At what biaxial strain in the (0001) plane does the density of HgCdTe2 (P3m1) reach 6.967 g/cm³, within 0.006 g/cm³? To be settled by Stillinger-Weber calculations in LAMMPS. Possible settings for the runs: 0, +0.5, +1 and +1.5 % only.

The first calculation, at +1 %, comes out at 6.890 g/cm³. 0 % next, because the value is too low and stretching a crystal usually lowers its density. Result: 6.971 g/cm³. This is close enough to 6.967 g/cm³, so the search ends here, after two runs. Interpolated between runs: 6.967 g/cm³ exactly at roughly +0.049 %.